## ScSi4Sn3 (Pm-3m): search over biaxial strain in the (001) plane for a target strain normal to the plane

The question was at which biaxial strain in the (001) plane the strain normal to the plane of ScSi4Sn3 (Pm-3m) came to 0.469 %, within 0.050 %. This was answered by PBE calculations in Quantum ESPRESSO. The runs were limited to -1.5, -0.75, +0.75 and +1.5 %. No other settings were possible.

The series began at +1.5 %, with a result of -0.692 %. The value so far was too low. Since a crystal that is stretched in a plane usually gets thinner across it, the next run used +0.75 %, on the side this pointed to, and gave -0.360 %. Right direction, too short a step. Continued to -1.5 %: 0.576 %. The target lay between the results at -1.5 % and +0.75 %, so the next run was at -0.75 %, between them. It gave 0.316 %. No setting met the target of 0.469 %. The neighbouring settings -1.5 % and -0.75 % bracketed it, but neither result was within the tolerance. The closest was -1.5 %, with 0.576 %. A straight line between the two results reached the target at about -1.19 %.